### Finding the biaxial strain in the (11-20) plane that gives Al4C3 (R-3m) the wanted minimum direct gap

We're searching for the biaxial strain in the (11-20) plane that gives Al4C3 (R-3m) a minimum direct gap of 1.71 eV, plus or minus 0.03 eV, by running PBE in FLEUR at several settings. Before these calculations, the crystal structures had already been relaxed with PBEsol. The set of possible runs is limited to 0, +1.5, +3 and +4.5 %.

At 0 %, the first calculation comes out at 2.01 eV. So the opening run was at the edge of the range, and it gave too high a value. There is no room to go further out, which means every remaining candidate is on one side. We take +1.5 % next and get 1.91 eV. If we draw a straight line through the last two runs, it reaches the target at about +4.5 %. The nearest setting we can use is +4.5 %, and that gives 1.50 eV. A linear estimate from the last two points puts the target near +3.0 %. So we go to +3 %, the closest available setting, and get 1.72 eV. This result is within the tolerance, which ends the search.